Here's the question. We have 10 crystals of four elements. Which one has a minimum direct gap of 3.2 eV, within 0.1 eV? We calculate the minimum direct gap with r2SCAN in VASP 6.6.1, one candidate at a time. Here is what earlier calculations give for the mean nearest-neighbour distance of each candidate.

| candidate | mean nearest-neighbour distance (Å) |
|---|---|
| ZrTi2SiO8 (Cmmm) | 1.88 |
| Sc2AlInN4 (P-4m2) | 2.05 |
| NaLi2LaSb2 (P-3m1) | 2.93 |
| RbAlC2O6 (R-3) | 1.51 |
| Al2InSbAs2 (I-4m2) | 2.55 |
| Cd5SnSeS5 (Cm) | 2.56 |
| Cd2PbTe2Se (Imm2) | 2.81 |
| HfTiPt2S8 (C2/m) | 2.42 |
| Y3AlInN5 (R3m) | 2.33 |
| Ca8Bi3AsO2 (Amm2) | 2.67 |

Here is a useful trend. Among crystals of four elements, when the mean nearest-neighbour distance is larger, the minimum direct gap is mostly smaller. Earlier results show this. We follow it.

The first run is HfTiPt2S8, and it gives 0.9 eV.

That's below the target. We go for a smaller mean nearest-neighbour distance: ZrTi2SiO8, with 1.88 Å. Result: 2.2 eV.

The value is too low, so we move to a smaller mean nearest-neighbour distance. We take RbAlC2O6 (1.51 Å) and get 5.6 eV.

Here is where the search stands after three runs. Going by the results and the rule that guided us, the crystal we want should have a mean nearest-neighbour distance between 1.51 Å and 1.88 Å. No candidate left to try sits in that window. The closest result was for ZrTi2SiO8, with 2.2 eV.